Calculations with SevenNet-0, performed in SevenNet 0.13.0, are used to find the biaxial strain in the (001) plane at which BaSn2PbO6 (P4/mmm) has a mean nearest-neighbour distance of 2.2456 Å, allowing a deviation of 0.0010 Å. Calculations are available only at the settings -1.6, -0.8, 0, +0.8 and +1.6 %.

Starting at +0.8 %, the calculation produces 2.2496 Å. At this stage the value was too high. It is known that stretching a crystal usually moves its atoms apart. The search therefore turned to -0.8 %, and the result was 2.2392 Å. A linear estimate from the last two results places the target near +0.18 %. The closest setting that can be used is 0 %, and it yields 2.2451 Å. The result falls within the tolerance, which ends the search after three runs.